Which of 12 point defects in crystals that contain mercury has a change in volume per atom of -1.58 %, within a tolerance of 0.20 %? To answer this, the change in volume per atom is computed for each candidate in turn with MACE-MPA-0 in MACE.

Previous calculations have established the distance to the site's neighbours of each candidate, and these values are summarized in the table.

| candidate | crystal structure | defect | mean distance to neighbours (Å) |
|---|---|---|---|
| ZnHg2Te3 | Cm | Sb-doped, cell of 24 atoms | 2.7586 |
| Mg2Hg2TeSe3 | P3m1 | Sb-doped, cell of 32 atoms | 2.7427 |
| ZnHgSe2 | R3m | Ga-doped, cell of 28 atoms | 2.4668 |
| CdHgS2 | R3m | Zn-doped, cell of 28 atoms | 2.3848 |
| Zn3Hg3Te2Se3S | P31m | Ga-doped, cell of 36 atoms | 2.5821 |
| Ca3Hg3As2P | P3 | Te-doped, cell of 27 atoms | 3.3253 |
| HgS | P3_221 | Sb-doped, cell of 24 atoms | 2.6802 |
| ZnHgS2 | P3m1 | Li-doped, cell of 36 atoms | 2.3916 |
| HgGeN2 | P3m1 | 25% Li | 2.0845 |
| CsHgSb | P6_3/mmc | 25% Sn | 2.8490 |
| Hg2SeS | P3m1 | I-doped, cell of 36 atoms | 3.0788 |
| Cu2HgSiTe4 | I-42m | Cd-doped, cell of 32 atoms | 2.8460 |

Among point defects in crystals that contain mercury, previous calculations indicate that a larger distance to the site's neighbours generally accompanies a larger change in volume per atom. The search is directed accordingly.

The first candidate is Sb-doped Mg2Hg2TeSe3, and its change in volume per atom comes out at 0.21 %.

This result is too high, so a crystal with a smaller distance to the site's neighbours is taken next: Ga-doped ZnHgSe2, whose distance to the site's neighbours is 2.4668 Å. It gives -1.47 %.

Accordingly, this is the crystal sought, and no further candidates need to be examined.